The biaxial strain in the (001) plane is varied until the in-plane stress of Ti2WGe6 (C222), calculated with r2SCAN in GPAW 26.7.0, lies within 1.000 GPa of 5.093 GPa. Calculations are available only at -3, -1.5, +1.5 and +3 %.

The first run, at −1.5 %, gives −5.532 GPa. +1.5 % comes next and gives 4.450 GPa. It was chosen because the value so far is too low and more stretching needs more tensile stress. That lies close enough to the target of 5.093 GPa, and the search stops here.